## Finding a specified formation energy among crystals of space group P3m1 that contain carbon

This protocol describes a search through 9 crystals of space group P3m1 that contain carbon for a formation energy of 0.1870 eV/atom, within 0.0400 eV/atom. The candidates are calculated one by one with VASP at the PBE level.

We begin from values obtained in earlier calculations. The volume per atom of each candidate is shown below.

```
candidate,volume per atom (Å³)
HfW5CN5,10.6
ZrMoCN,11.7
ZrSi3C4,11.9
ZrWC,14.5
Ti3Ge2SnC2,17.7
Tl2CO,19.2
GeSn3C2,20.4
NbWCN,10.9
Ta2W2CN3,10.6
```

To guide the choice, we rely on a trend seen in earlier results for crystals of space group P3m1 that contain carbon: where the volume per atom is larger, the formation energy is mostly higher as well.

We start with ZrSi3C4 and obtain a formation energy of -0.1275 eV/atom. That is too low, so a crystal with a larger volume per atom is next: ZrWC, with a volume per atom of 14.5 Å³. It gives -0.3770 eV/atom. The result for ZrWC moved away from the target, against the rule of thumb. So the volume per atom is not all that counts. We continue the search. Since we are below the target, we move to a larger volume per atom. Tl2CO, at 19.2 Å³, gives 0.5391 eV/atom. From a linear estimate through the two most recent results, the target should lie at a volume per atom of about 17.4 Å³. The next candidate is Ti3Ge2SnC2, with 17.7 Å³, and it gives 0.2122 eV/atom. Hence this crystal is the one we set out to find, and the search ends.